To find out which shear strain between [001] and [100] gives SiGe9 (I-4m2) a band gap of 0.296 eV, within 0.020 eV, we carry out a series of r2SCAN calculations in VASP. The geometries used here come from an earlier relaxation with PBEsol. Calculations are available only at the following settings: 0, +1.2, +2.4 and +3.6 %.

At +1.2 %, the first run gives 0.446 eV. This is too high, and from one run alone we cannot tell which way to go. A second run at +2.4 % gives 0.292 eV. Since this agrees with 0.296 eV within the tolerance, the search is complete after two runs.